### Tuning the maximum gap near the Fermi level of CaF2 (fluorite) through the share of Ca replaced by Ba

Which share of Ca replaced by Ba gives CaF2 (fluorite) a maximum gap near the Fermi level of 6.88 eV? A result within 0.03 eV counts as a hit. Runs are made with LDA in FLEUR. The crystal structures were relaxed beforehand with HSE06. The runs are limited to 0, 6.25, 12.5 and 25 %.

The first setting tried is 6.25 %. It yields 6.80 eV.

We are below the target. With one run, the trend is unknown. The next run is at 0 % and gives 6.88 eV. This result matches 6.88 eV within the tolerance. So the search is complete.